We search 9 crystals of space group R-3m that contain silicon for one with a density of 5.2 g/cm³ (to within 0.1 g/cm³), calculating candidates one by one with r2SCAN in VASP 6.6.1.

The candidates and their known mean atomic mass are as follows.

| candidate | mean atomic mass (u) |
|---|---|
| CoNi2RuSi8 | 41.84 |
| MgAl3Si8 | 27.49 |
| NiRuSi4 | 45.35 |
| HfSiO4 | 45.10 |
| TiTaSi2 | 71.25 |
| Zr4WSi5 | 68.92 |
| CoMoSi4 | 44.54 |
| HfTaSi2 | 103.90 |
| TaVSi2 | 72.02 |

We are guided by a trend from earlier results for crystals of space group R-3m that contain silicon: a higher mean atomic mass mostly comes with a higher density.

The first result, for HfSiO4, is 8.1 g/cm³. To bring the value down, the search moves to a lower mean atomic mass and takes MgAl3Si8 (27.49 u), which gives 2.6 g/cm³. Fitting a straight line to the last two results gives a mean atomic mass near 35.81 u. Running CoNi2RuSi8, at 41.84 u, yields 5.2 g/cm³. This crystal fits the search, and no further candidates need to be checked.